We look for the pressure that gives CaAl2SnO6 (R32) a minimum direct gap of 1.87 eV, within 0.01 eV, using r2SCAN calculations in VASP. For this exercise, the available settings are limited to 0, 5, 10 and 15 GPa.

The search begins at 0 GPa, which gives 1.73 eV.

Since the starting setting was an extreme one and its result came out too low, the search can only move in one direction. Trying 10 GPa gives 1.87 eV.

The target of 1.87 eV is now met within the tolerance, and the search is complete.